The aim is a mean nearest-neighbour distance of 2.0213 Å (tolerance 0.0010 Å) for Cr2FeRuN (P4/mmm), to be reached by varying the biaxial strain in the (110) plane. Calculations use PBEsol in Quantum ESPRESSO. Calculations are available only at -1, 0, +1 and +2 %.

The search begins at 0 %, with a result of 2.0103 Å. The value obtained so far is too low. It is known that stretching a crystal usually moves its atoms apart, so the search moves to +2 % and obtains 2.0280 Å. A linear estimate from the last two points places the target near +1.2 %. We run the closest setting, +1 %, and obtain 2.0219 Å. The result is close enough to the target of 2.0213 Å, so no further runs are needed.

For reference, each run is listed below in order of execution.

| strain (%) | mean nearest-neighbour distance (Å) |
|---|---|
| 0 | 2.0103 |
| 2 | 2.0280 |
| 1 | 2.0219 |